Target: a volume per atom of 28.475 Å³, within 0.800 Å³. Candidates: 13 crystals of three elements. Method: SevenNet-0+D3(BJ) in SevenNet, one crystal per run.

Each candidate's mean atomic mass is known beforehand and appears in the table below.

```
candidate  structure  mean atomic mass (u)
Al2InP3         Imm2                 43.62
Si3GeO8           P3                 23.74
PtSn2S6         C2/m                 69.43
MgHgTe2         P3m1                120.02
LiGaO2      P4_12_12                 27.17
ZrNCl           R-3m                 46.89
SnSiO4          Cmmm                 35.13
Al2InAs3        Imm2                 65.59
Ti2SnO6         C222                 34.49
Al2AsP           R3m                 39.96
KTaO3            R-3                 53.61
Mg2H2O3        P-3m1                 14.09
SrInAs          P3m1                 92.45
```

In earlier results for crystals of three elements, candidates with a higher mean atomic mass mostly showed a larger volume per atom. That trend guides the selection here.

We start with Si3GeO8. It gives 16.109 Å³. The result falls short, so we pick PtSn2S6, with a higher mean atomic mass of 69.43 u. Its result is 20.653 Å³. Since the value is too low, the next choice is SrInAs, whose mean atomic mass of 92.45 u is higher. It yields 29.023 Å³. That result is within the tolerance, so this crystal is the one sought.